At which strain along [0001] under uniaxial stress does the volume per atom of Ti8C5 (R-3m) come to 12.37 Å³, within 0.01 Å³? I tried to answer this with PBE calculations in VASP. The settings available to me were limited to -1.5, -0.75, 0, +0.75 and +1.5 %.

At 0 %, the result is 12.43 Å³. So far the value was too high. It is well established that stretching a crystal usually gives it more volume, so the next setting to try was -1.5 %, and it gave 12.31 Å³. By a straight line through the last two points, the target should lie around -0.75 %. At -0.75 %, the nearest setting, the result is 12.37 Å³. This falls within the tolerance, and I stopped there.